Out of 11 crystals that contain phosphorus, we want the one with a band gap of 1.727 eV, give or take 0.070 eV. Each candidate gets its own PBE+D3(BJ) run in GPAW. One thing to know: the crystal structures came from an earlier relaxation with PBE. The table lists the mean atomic mass for each candidate. We have those numbers already.

\begin{tabular}{lr}
\hline
candidate & mean atomic mass (u) \\
\hline
Al3Ga2InP6 (Cm) & 43 \\
AlGa3As3P (Cm) & 61 \\
AlInP2 (R3m) & 51 \\
In3As2P (P3m1) & 88 \\
In3Sb2P (I-4m2) & 103 \\
Al2GaP3 (Cmc2\_1) & 36 \\
GaSb2AsP2 (Cm) & 75 \\
Ga8SbP7 (Cm) & 56 \\
In2PN (P3m1) & 69 \\
KBiP2Se6 (P2\_1) & 78 \\
Ga2In3As2P3 (Cm) & 73 \\
\hline
\end{tabular}

Earlier results on crystals that contain phosphorus tell us something. Mean atomic masses and band gaps mostly move in opposite directions there. A higher mean atomic mass points to a smaller band gap. That guides the search.

1. For AlGa3As3P, the band gap is 0.742 eV. That's our starting point.
2. That's below the target. We go for a lower mean atomic mass: Al2GaP3, with 36 u. Result: 1.758 eV.

So this is the crystal we were looking for.